### The volume per atom of Ge2SnPbSe4 (Pm) as a function of the share of Se replaced by S

At which share of Se replaced by S does the volume per atom of Ge2SnPbSe4 (Pm) come to 24.19 Å³, within 0.10 Å³? This question is answered here with rVV10 calculations in the unnamed code. Only the settings 0, 25, 50, 87.5 and 100 % were available for the runs.

I started with a run at 50 %, which gives 25.56 Å³. As the value so far is too high and one run gives no direction, a second calculation at 25 % was carried out, with the result 26.46 Å³. From a linear estimate based on the last two runs, the target should be reached at about 88 %. Running at the nearest available setting, 87.5 %, gives 24.59 Å³. The previous step went the right way without getting far enough, and so the next run at 100 %, further on, gives 24.18 Å³. This meets the target of 24.19 Å³ within the tolerance, which brought the search to an end.